**Density of MnCoB4 (Pmm2) as a function of biaxial strain in the (001) plane**

At which biaxial strain in the (001) plane does MnCoB4 (Pmm2) reach a density of 5.379 g/cm³, within 0.010 g/cm³? This is determined by calculations with CHGNet 0.3.0 in the chgnet package. The permitted settings are -1.2, 0, +1.2 and +2.4 %. No other values can be requested.

Run 1: 0 %, result 5.579 g/cm³. +2.4 % is chosen next. The value so far is too high, and stretching a crystal usually lowers its density. The run with +2.4 % gives 5.378 g/cm³. The result matches 5.379 g/cm³ within the tolerance. The search ends after two runs.